The thickness of a hydrogen-capped film with (0001) faces at which the electron affinity of Ge (P6_3/mmc) equals 4.295 eV within 0.010 eV is sought. Calculations are carried out with rSCAN in GPAW. Relaxed structures from PBE served as input for the calculations reported here. No setting other than 6.7, 10.1, 13.4 and 16.8 Å can be used in a run.

Starting at 13.4 Å, the first result is 4.274 eV. The result is too low, and one run does not show which way the setting should be changed. A second run is therefore made at 6.7 Å, giving 4.109 eV.

The last step went in the wrong direction, so the next run is made on the other side, at 16.8 Å. It gives 4.301 eV. The target is thereby met within the tolerance, so no further runs are made.